Searching films with (001) faces for a target ionisation energy

We seek, among 13 films with (001) faces, a crystal whose ionisation energy equals 6.92 eV to within 0.10 eV. Each candidate is computed in turn with PBEsol in VASP.

For each candidate, the mean nearest-neighbour distance from earlier calculations is shown below.

```
candidate       crystal structure                     film  mean nearest-neighbour distance (Å)
ZnF2(001)                       –   8 Å, Zn at the surface                                1.942
KF(001)                 rock salt                   10.6 Å                                2.631
NaTaO3(001)                  Pnma                   10.9 Å                                1.993
RbBr(001)               rock salt                   13.6 Å                                3.399
HfSnO4(001)                P2_1/c                    8.0 Å                                2.002
TaNO(001)                  P2_1/c                   10.2 Å                                1.969
YAsO4(001)                 I4_1/a                    5.6 Å                                1.806
MgGeO2(001)                  Pnma                   15.1 Å                                1.900
Li3Cu2Br5(001)                  –  14 Å, Cu at the surface                                2.574
AlN(001)                        –  10 Å, Al at the surface                                2.012
SiGeN2O(001)                 P2_1                   14.4 Å                                1.700
Mg4ZnO5(001)                 Immm                   14.9 Å                                2.063
NaIO4(001)                 I4_1/a                    5.9 Å                                1.895
```

Guided by earlier results for films with (001) faces, in which a larger mean nearest-neighbour distance mostly accompanies a lower ionisation energy, the search picks candidates accordingly.

Starting with NaTaO3(001) yields 6.35 eV. Since the value is too low, YAsO4(001) is tried next, having a smaller mean nearest-neighbour distance of 1.806 Å. It yields 7.42 eV. A straight line through the last two results puts the target at a mean nearest-neighbour distance of about 1.893 Å. Closest among those left is NaIO4(001) (1.895 Å), which gives 8.20 eV. The result for NaIO4(001) moved away from the target, against the rule of thumb, so mean nearest-neighbour distance is not the only factor. The search continues. Since the value is too high, TaNO(001) is tried next, having a larger mean nearest-neighbour distance of 1.969 Å. It yields 6.96 eV. With this, the crystal sought is found after four runs.